## Searching crystals of space group Immm for a target mean nearest-neighbour distance

This page records a search among 12 crystals of space group Immm for a mean nearest-neighbour distance of 2.0181 Å, with a tolerance of 0.0300 Å. Each candidate is calculated in turn with r2SCAN in VASP.

We already have the mean atomic mass for all the candidates. It is given in the table below.

| candidate | mean atomic mass (u) |
|---|---|
| Ba5Se4S | 103.46 |
| CaS2 | 34.73 |
| TaNb2N3 | 68.13 |
| HfNb3O8 | 48.77 |
| CrGe2Se3 | 72.36 |
| GaSnBr5 | 83.99 |
| Na2NiO2 | 27.33 |
| Sn3PbO8 | 57.61 |
| Zr2Ti2NbN5 | 44.11 |
| Sr2PbO3 | 71.74 |
| TaNbS5 | 62.02 |
| Hf3Ti2C5 | 69.13 |

Earlier results for crystals of space group Immm show that those with a higher mean atomic mass mostly have a larger mean nearest-neighbour distance, which guides the choice.

A first calculation, for Sn3PbO8, yields a mean nearest-neighbour distance of 2.0727 Å. Since the value is too high, a crystal with a lower mean atomic mass comes next. That is HfNb3O8, at 48.77 u, and it yields 2.0221 Å. The result meets the target of 2.0181 Å, so this is the crystal we wanted.